### Which of the crystals of space group P3m1 that contain carbon meets the effective hole mass requirement

We look for a crystal with an effective hole mass of 1.226 mₑ, within 0.020 mₑ, among 8 crystals of space group P3m1 that contain carbon. Candidates are calculated one at a time with GFN1-xTB, using tblite.

The table below lists the minimum direct gap of every candidate, taken from earlier calculations.

| candidate | minimum direct gap (eV) |
|---|---|
| TiGe3C4 | 1.32 |
| TiSi5C6 | 0.86 |
| Ge5PbC6 | 1.85 |
| HfSi7C8 | 1.37 |
| GeC5 | 1.69 |
| Si7GeC8 | 3.22 |
| GeC | 3.02 |
| TiSi4C5 | 0.88 |

For crystals of space group P3m1 that contain carbon, earlier results indicate that the effective hole mass is mostly smaller where the minimum direct gap is larger. The choice of candidates follows this trend.

We start with TiSi5C6, which gives 1.309 mₑ. Since the value is too high, the next choice is TiSi4C5, with a larger minimum direct gap of 0.88 eV. The result is 1.238 mₑ. The search ends with TiSi4C5, whose value of 1.238 mₑ meets the target after two runs.